Runs with PBE in VASP 6.6.1 determine at which biaxial strain in the (100) plane the minimum direct gap of In2Si2O7 (C2/m) equals 2.431 eV, within 0.010 eV. The available runs cover 0, +0.75, +1.5 and +2.25 % and no other settings.

Starting at 0 %, the calculation gives 2.691 eV. An extreme setting gives the first value, and that value is too high. The search therefore continues on the one remaining side with +1.5 %, which returns 2.529 eV. A straight line through the last two runs reaches the target at about +2.41 %. The nearest available setting is +2.25 %, which gives 2.433 eV. That is within the tolerance, which ends the search after three runs.